Among 9 crystals of space group R-3m that contain silver, the search looks for a density of states near the Fermi level of 0.33 states/eV per atom, within 0.02 states/eV per atom. Each candidate is calculated in turn with PW91 in FLEUR. All crystal structures had first been relaxed with PBE. Known mean atomic masses of the candidates:

```
candidate	mean atomic mass (u)
AlAg	67
Al4CoAgRu2	60
InAg2	110
Sc2AlAg5	82
Al4AgRhRu2	65
SrAg4Sb2	109
SrAg4Bi2	134
Y2AlAg5	93
La2AlAg5	106
```

Earlier results for crystals of space group R-3m that contain silver show that those with a higher mean atomic mass mostly have a lower density of states near the Fermi level. This guides the choice here. For Al4AgRhRu2, the first candidate, the result is 0.39 states/eV per atom. That is too high, so a crystal with a higher mean atomic mass is next: AlAg, at 67 u. It gives 0.34 states/eV per atom. That matches the target of 0.33 states/eV per atom, so this is the crystal sought. The search ends after two runs.